Target: a volume per atom of 11.59 Å³ for WSiC2 (P6_3mc), within 0.02 Å³. Setting varied: biaxial strain in the (11-20) plane. Method: PET-OMat-S in UPET. Values are available at -3, -2, -1 and 0 %. Other settings have no entries.

First run: at 0 %, 11.73 Å³.

The last value was too high. It is known that stretching a crystal usually gives it more volume. The next run therefore uses -1 %, and the result is 11.60 Å³.

The target is met within the tolerance. The search ends after two runs.